The question is which of 12 crystals that contain selenium reaches a maximum zone-centre phonon frequency without LO shift of 260.2 cm⁻¹, within 6.0 cm⁻¹. We answer it by calculating one candidate after the other with PET-OMat-S in UPET 0.3.1. We start from the mean atomic mass of the candidates, known in advance and given in the following table.

| candidate | mean atomic mass (u) |
|---|---|
| Na3NbSe4 (I-43m) | 60 |
| Te2SeO9 (P-3m1) | 40 |
| MgHgTeSe (Pmm2) | 108 |
| Hg5Te4Se (R3m) | 159 |
| ZnSnPbSe3 (P3m1) | 105 |
| Sn2PbTe2Se (P2_1/m) | 130 |
| CdPbTeSe (P3m1) | 132 |
| ZrSe (NiAs type) | 85 |
| Ga2Au2Te3Se (Fmm2) | 124 |
| InAuSeS (R3m) | 106 |
| Mg7PbTe2Se6 (Amm2) | 69 |
| Sn5TeSe2S2 (R-3m) | 94 |

To choose the next candidate, we use a trend seen in earlier results for crystals that contain selenium: where the mean atomic mass is higher, the maximum zone-centre phonon frequency without LO shift is mostly lower.

The search opens with Hg5Te4Se. Its maximum zone-centre phonon frequency without LO shift is 147.9 cm⁻¹. The value lies below the target. Moving to a lower mean atomic mass, we calculate CdPbTeSe, whose mean atomic mass is 132 u, and get 152.0 cm⁻¹. The result is below the target. We therefore try MgHgTeSe, with a lower mean atomic mass of 108 u, and obtain 257.6 cm⁻¹. This crystal meets the requirement, which completes the search.